The lattice thermal conductivity at 300 K of CdZnS2 (P-4m2) depends on the pressure. We seek the setting that gives 13.9 W/(m K), within 0.1 W/(m K), using calculations with PBEsol in VASP 6.6.1. The search is restricted to the settings at which runs can be performed, namely 0, 0.5, 1 and 2 GPa.

Starting at 0 GPa, we obtain 14.4 W/(m K). The first run was made at the extreme setting, and the value obtained is too high. Only settings on one side remain, so 1 GPa is taken next. It gives 13.9 W/(m K). This lies within the tolerance of the target, and the search ends here after two runs.